The biaxial strain in the (0001) plane at which MoTe2 (P6_3/mmc) attains a mean nearest-neighbour distance of 2.713 Å, within 0.001 Å, is sought through calculations with LDA in CP2K 2026.2. The computed data cover only the settings -0.75, 0, +0.75 and +1.5 %.

A first calculation at 0 % yields 2.709 Å. The value so far is too low. Since stretching a crystal usually moves its atoms apart, the next run uses +0.75 %, which gives 2.713 Å. This meets the target within the tolerance and concludes the search.